Matching a wanted elastic constant C44 across crystals of the CsCl type

The task: find one of 13 crystals of the CsCl type whose elastic constant C44 is 65.8 GPa, within 3.0 GPa. We calculate candidates one by one with rev-vdW-DF2 in CP2K. The table below shows the mean nearest-neighbour distance for each candidate, taken from earlier calculations.

```
candidate,mean nearest-neighbour distance (Å)
ScCu,2.803
TiOs,2.669
ZrZn,2.879
LaZn,3.257
ScPt,2.843
RuSi,2.547
HfRu,2.798
ScAg,2.956
AlIr,2.606
GaRu,2.622
AlRu,2.601
ScZn,2.886
HfOs,2.800
```

Among crystals of the CsCl type, a larger mean nearest-neighbour distance mostly goes with a lower elastic constant C44, as earlier results show. This guides our next pick.

First we calculate ZrZn. We get 71.1 GPa. We need a lower value, so we move to a larger mean nearest-neighbour distance. ScZn has 2.886 Å and gives 66.8 GPa. This crystal fits the target of 65.8 GPa. We end the search here.